The aim was to find which of 15 crystals that contain iodine had a density of 5.58 g/cm³, within 0.20 g/cm³. The density was calculated with PBE in VASP for one candidate at a time.

The candidates are listed below together with their mean atomic mass, which was known in advance.

\begin{tabular}{lr}
\hline
candidate & mean atomic mass (u) \\
\hline
ZnH2I4 (P4/mmm) & 82.14 \\
Na4BI (F-43m) & 38.28 \\
MgI2 (R3m) & 92.70 \\
AgSn2SeI3 (P-6m2) & 114.99 \\
PtICl (P-6m2) & 119.14 \\
KSi3I (P4mm) & 50.05 \\
CsGeI3 (cubic perovskite) & 117.25 \\
Ge4I (R-3m) & 83.48 \\
TlI2 (fluorite) & 152.73 \\
B2SbI3 (P4mm) & 87.35 \\
CdI (rock salt) & 119.66 \\
AgSn2SeI3 (P1) & 114.99 \\
KI (Imm2) & 83.00 \\
W2I (antifluorite) & 164.86 \\
ScI2Cl (P6/mmm) & 83.55 \\
\hline
\end{tabular}

Earlier results for crystals that contain iodine showed that those with a higher mean atomic mass mostly had a higher density, and this guided the choice of candidates.

Starting with KSi3I, the calculation gave 3.19 g/cm³. As the value fell short of the target, the next candidate was ZnH2I4, whose mean atomic mass was higher at 82.14 u. The result was 4.14 g/cm³. A straight line through the last two results put the target at a mean atomic mass of about 130.78 u. Of the candidates left, CdI came nearest, at 119.66 u, and it gave 5.64 g/cm³. This result identified the crystal that had been sought, after three runs.